Using UPET with PET-OMAD-S, the search determines the biaxial strain in the (010) plane at which the mean nearest-neighbour distance of LaSO (Cmce) equals 2.276 Å, within a tolerance of 0.001 Å. Calculations are limited to a fixed set of settings, namely -3.6, -2.4, -1.2 and 0 %.

Starting at 0 %, the workflow obtains 2.282 Å. The value obtained so far is too high. Because stretching a crystal usually moves its atoms apart, the search moves to −2.4 %, which gives 2.270 Å. A straight line through the last two runs reaches the target at about −1.2 %. The nearest available setting is −1.2 %, which gives 2.276 Å. The value is close enough to the target, and the workflow ends the search at this point.